**Search over biaxial strain in the (001) plane for a specified band gap of Al4GaSbP4 (Cm)**

This entry records a search for the biaxial strain in the (001) plane at which Al4GaSbP4 (Cm) has a band gap of 1.083 eV, to within 0.050 eV. All runs use HSE06@PBE in GPAW. All calculations start from geometries relaxed with PBE. Only the settings -4.5, -3, -1.5 and 0 % were available for the calculations.

The first run, at -3 %, gave 0.941 eV. The value falls short of the target, and one run alone does not indicate the direction. A second run at -4.5 % gave 0.673 eV. Since the previous step led away from the target, -1.5 % was tried on the other side. The result was 1.179 eV. No available setting gives a result within the tolerance. The two settings on either side of the target of 1.083 eV are -3 % and -1.5 %, and the closer of them is -1.5 %, which gave 1.179 eV. Linear interpolation between their results indicates a setting of about -2.1 %.